We require a crystal, from 8 crystals of space group Pmma, whose mean nearest-neighbour distance is 2.75 Å (tolerance 0.03 Å). Each candidate is calculated in turn with GPAW at the PBEsol level.

Known values of mean atomic mass for the candidates are as follows.

```
candidate  mean atomic mass (u)
GeSn                         96
SnPb                        163
Re3W                        186
Te                          128
WMo3                        118
HfWO5                        63
NbVN2                        43
ZnAu                        131
```

Past results for crystals of space group Pmma suggest that a higher mean atomic mass mostly means a larger mean nearest-neighbour distance, and this is used to guide the search.

The first candidate is NbVN2, with a mean nearest-neighbour distance of 2.12 Å.

Next comes WMo3, chosen for its higher mean atomic mass of 118 u because the last result was too low, and it yields 2.71 Å.

The straight line through the two latest results meets the target at a mean atomic mass of about 123 u. Among the remaining crystals Te, with 128 u, is closest, and its result is 3.09 Å.

Search closed after three runs. On the results to date and the rule used to guide the search, the required crystal should have a mean atomic mass between 118 u and 128 u. None of the candidates not yet tried falls within that range. The nearest result was that of WMo3, at 2.71 Å.